We seek, among 8 films with (010) faces, one whose net spin moment per atom is 0.375 μB within 0.030 μB, calculating the net spin moment per atom of one candidate at a time with r2SCAN in VASP 6.6.1. Structures: relaxed with PBEsol before these calculations. Earlier calculations give the following values of density of states near the Fermi level for the candidates.

```
candidate,crystal structure,film,DOS within 0.2 eV of the Fermi level (states/eV per atom)
Zr2Ti2CrN5(010),Immm,6.5 Å,0.33
CoNiRu(010),Pmm2,5.3 Å,1.37
CoNi2Pt2(010),Imm2,5.4 Å,1.03
FeNiB2(010),Pmc2_1,7.8 Å,0.31
MnCoP(010),Pnma,6.8 Å,0.64
Zr2VCN2(010),Imm2,6.7 Å,0.22
Fe2SnSb3(010),–,"13 Å, Sn at the surface",0.53
NbMnP(010),Pnma,7.1 Å,0.72
```

Earlier results for films with (010) faces show that those with a higher density of states near the Fermi level mostly have a larger net spin moment per atom. This guides the choice among the candidates.

First, Zr2Ti2CrN5(010). Result: 0.328 μB.

Too low. Next candidate, higher in density of states near the Fermi level: Fe2SnSb3(010) (0.53 states/eV per atom), with 0.391 μB.

Fe2SnSb3(010) meets the target with 0.391 μB, after two runs.